The aim is to find, among 12 crystals of three elements, one with a maximum zone-centre phonon frequency without LO shift of 785.73 cm⁻¹ within 20.00 cm⁻¹. Candidates are calculated one after the other with MACE-MPA-0 in MACE. For all candidates, the mean atomic mass is known in advance:

| candidate | structure | mean atomic mass (u) |
|---|---|---|
| NaAu3Se2 | P-3m1 | 128.6 |
| YScN2 | P4/mmm | 40.5 |
| ZrVC2 | R3m | 41.5 |
| Zr4HfO10 | R-3m | 46.9 |
| CoPtSi4 | I4_1/amd | 61.1 |
| Ge3Sn2Te5 | C2/m | 109.3 |
| LaAl3O6 | P3m1 | 31.6 |
| LiAuSb | P4/nmm | 108.6 |
| GaBiN2 | R-3m | 76.7 |
| TaNbSi | Ima2 | 100.6 |
| Ni2PtSi | Pmma | 85.1 |
| V3Zn8Pt | P4/mmm | 72.6 |

For crystals of three elements, earlier results indicate that the maximum zone-centre phonon frequency without LO shift is mostly lower where the mean atomic mass is higher. The choice of candidates follows this. The first candidate is LiAuSb, with a maximum zone-centre phonon frequency without LO shift of 278.13 cm⁻¹. This is too low, so a crystal with a lower mean atomic mass is next: LaAl3O6, with a mean atomic mass of 31.6 u. It gives 779.71 cm⁻¹. This crystal meets the target of 785.73 cm⁻¹ within the tolerance, and the search stops.